At which biaxial strain in the (001) plane does the minimum direct gap of Ge2CO2 (I-4m2) reach 2.88 eV, within 0.01 eV? We answer this with HSE06@PBE calculations in GPAW. The crystal structures had been relaxed with PBE+D3(BJ) before these calculations. You can only run the calculation at the following settings: -2.4, -1.6, -0.8 and 0 %.

Our first run is at 0 %. The result is 2.75 eV. Our first run sat at the end of the range of settings, and its value came out too low. Only settings on one side remain, so we try -1.6 % next, which gives 2.84 eV.

A straight line through the last two runs reaches the target at about -2.31 %. The nearest available setting is -2.4 %, which gives 2.88 eV. That is close enough to the target of 2.88 eV, and we stop after three runs.

For reference, the following table collects every run from this section in the order they were done.

```
strain (%)	minimum direct gap (eV)
0	2.75
-1.6	2.84
-2.4	2.88
```